For Sr2CuBr2O2 (I4/mmm), the biaxial strain in the (100) plane is varied until the in-plane stress reaches 1.6 GPa, within 0.2 GPa. Each value comes from PBE+D3(BJ) in GPAW 26.7.0. Runs are only possible at the settings -2.4, -1.2, +1.2 and +2.4 %.

A first run at -2.4 % yields -2.2 GPa. The current result is too low, and more stretching needs more tensile stress. The search therefore moves to -1.2 % and obtains -1.0 GPa. A straight line through the last two runs reaches the target at about +1.4 %. The nearest available setting is +1.2 %, which gives 0.9 GPa. A linear estimate from the last two points puts the target near +2.1 %. We run at +2.4 %, the closest setting, and get 1.7 GPa. That is close enough to the target of 1.6 GPa, and no further runs are needed.

The table below lists all runs described above, in the order in which they were made.

```
strain (%)  in-plane stress (GPa)
-2.4                         -2.2
-1.2                         -1.0
1.2                           0.9
2.4                           1.7
```